Problem: at which biaxial strain in the (001) plane does the minimum direct gap of CaMgZn4As4 (P2/m) reach 1.175 eV, within 0.010 eV? We answer this with calculations using HSE06 in VASP. All crystal structures had been optimized with PBEsol before the calculations. The allowed settings are -3.6, -2.4, -1.2 and 0 %, and no others.

We begin at -3.6 %. The result is 1.212 eV. The first setting lies at the end of the range. Its value is too high. So the search continues on the one side that is left, with -1.2 %. This gives 1.105 eV. We draw a straight line through the last two results. It meets the target near -2.8 %. We run at -2.4 %, the closest setting, and get 1.180 eV. The result agrees with the target 1.175 eV within the tolerance. We stop after three runs.

Here are all the runs in a single table. The rows follow the sequence of the work.

\begin{tabular}{lr}
\hline
strain (\%) & minimum direct gap (eV) \\
\hline
-3.6 & 1.212 \\
-1.2 & 1.105 \\
-2.4 & 1.180 \\
\hline
\end{tabular}